### Which pressure yields the wanted density in Ir2Si (P6_3/mmc)

The goal is the pressure at which Ir2Si (P6_3/mmc) has a density of 16.806 g/cm³, to within 0.040 g/cm³. Each run uses MACE-MPA-0 in MACE. Only 0, 5, 10 and 20 GPa are open to calculation.

The first run, at 0 GPa, gives 16.548 g/cm³.

The value so far is too low. Since pressure raises the density, the next setting is 5 GPa. It gives 16.783 g/cm³. Close enough to the target of 16.806 g/cm³. The search ends after two runs.